Here's the question: at which pressure does the density of GeSn4Te4Se (R3m) reach 6.74 g/cm³, to within 0.04 g/cm³? We answer it with PET-OMat-S calculations in UPET. Before guessing, remember that the setting can only be 0, 1.5, 3 and 4.5 GPa, because those are the runs we are able to do.

First we try 0 GPa, which gives 6.03 g/cm³. So far the result is too low. We know that pressure raises the density. That points us to 1.5 GPa, which comes out at 6.33 g/cm³. A linear estimate from the last two runs points to about 3.6 GPa. Taking the nearest available setting, 3 GPa, we get 6.56 g/cm³. Put a straight line through the last two results and it crosses the target around 4.2 GPa. The closest setting on offer is 4.5 GPa, which gives 6.75 g/cm³. Close enough to 6.74 g/cm³, and the search ends after four runs.

To keep track, the table below lists every run in the order we made them.

```
pressure (GPa)  density (g/cm³)
0                          6.03
1.5                        6.33
3                          6.56
4.5                        6.75
```